Searching crystals of two elements for a set maximum zone-centre phonon frequency without LO shift

Which of 12 crystals of two elements had a maximum zone-centre phonon frequency without LO shift of 141.1 cm⁻¹, within 10.0 cm⁻¹? We calculated one candidate after another with PBE+D4 in CP2K. The volume per atom of each candidate was known from earlier calculations:

| candidate | volume per atom (Å³) |
|---|---|
| AgBr (rock salt) | 23.7 |
| CuSe3 (P4/mmm) | 20.9 |
| CuCl (zinc blende) | 19.4 |
| CsAu (CsCl type) | 40.1 |
| CaAl2 (cubic Laves) | 20.9 |
| LiCl (rock salt) | 16.4 |
| CuSe (P4_2/mmc) | 20.8 |
| InSe (R3m) | 29.4 |
| Te5Se (C2) | 30.9 |
| CdSe (zinc blende) | 28.9 |
| SiO2 (P3_221) | 12.3 |
| K3Ba (Fm-3m) | 70.6 |

We relied on a trend seen earlier for crystals of two elements, where those with a larger volume per atom mostly had a lower maximum zone-centre phonon frequency without LO shift.

For the first candidate, CuSe3, the maximum zone-centre phonon frequency without LO shift came out as 298.8 cm⁻¹.

The result was above the target, so CdSe came next, at a larger volume per atom of 28.9 Å³. It gave 169.2 cm⁻¹.

Following a straight line through the last two points to a volume per atom of about 30.6 Å³, we chose Te5Se (30.9 Å³). The result was 146.9 cm⁻¹.

This was the crystal being looked for, and the search ended there.